### LiZnC12 (P6/mmm): finding the biaxial strain in the (11-20) plane that gives the wanted mean nearest-neighbour distance

We want the mean nearest-neighbour distance of LiZnC12 (P6/mmm) to be 1.7051 Å, give or take 0.0005 Å. The setting we change is the biaxial strain in the (11-20) plane. Each run is a PBE calculation in the unnamed plane-wave code. Pick from -1.6, -0.8, 0, +0.8 and +1.6 %. Those are the only settings we can run.

Our first setting is 0 %. It gives 1.7003 Å.

With the value too low, we look to what we know: stretching a crystal usually moves its atoms apart. This points to +0.8 %, which gives 1.7040 Å.

The last step helped but did not reach the target. We go further, to +1.6 %. It gives 1.7052 Å.

That is within the tolerance, so the search stops here.

For exactly 1.7051 Å, we would need about +1.533 %, by interpolation between the runs.